We search for the strain along [110] under uniaxial stress that brings the minimum direct gap of Mg2SeS (P4/mmm) to 2.103 eV, allowing 0.003 eV, using LDA in Elk 10.4.9. All crystals entered the calculations in structures previously relaxed with PBEsol. The setting can take the values -1.5, -0.75, 0, +0.75 and +1.5 %, and runs at intermediate settings are not possible.

We start at +0.75 % and obtain 2.046 eV. This is too low, and one run does not show which way to go. A second run at 0 % gives 2.096 eV. Right direction, not far enough: we move on to −1.5 % and obtain 2.114 eV. From the last two runs, a linear estimate gives −0.58 %. At −0.75 %, the closest available setting, the result is 2.104 eV. The result is close enough to 2.103 eV, and no further runs are needed.